Matching a target band gap within crystals that contain zinc

We are looking for a crystal among 10 crystals that contain zinc with a band gap of 1.3 eV, give or take 0.1 eV. Each candidate is calculated in turn with PBEsol in GPAW.

For each candidate, the formation energy is already known from earlier calculations:

```
candidate      structure  formation energy (eV/atom)
ZnCd2TeSe2         P-3m1                     −0.3495
ZnCu2GeTe4          Ama2                     −0.1459
Zn2Cd3S5              Cm                     −0.7040
Mg2Zn2SeS3          Pmm2                     −1.0599
Zn3HgSe4            P3m1                     −0.5310
MgZn7              P-6m2                     −0.0003
ZnCdHg2S4           P3m1                     −0.4485
Zn3TeC              P3m1                      0.4542
ZnGa2Te4             I-4                     −0.3373
ZnAgAs      half-Heusler                      0.0677
```

Earlier results for crystals that contain zinc show that those with a higher formation energy mostly have a smaller band gap. We use that to pick the next candidate.

1. First up is Mg2Zn2SeS3, with a band gap of 2.1 eV.
2. The result is above the target, so we move to a higher formation energy and try Zn3HgSe4, at −0.5310 eV/atom. It gives 0.2 eV.
3. A straight line through the last two results puts the target at a formation energy of about −0.8372 eV/atom. Of the candidates left, Zn2Cd3S5 comes nearest (−0.7040 eV/atom), and it gives 1.3 eV.

This is close enough to the target of 1.3 eV, so the search ends with this crystal after three runs.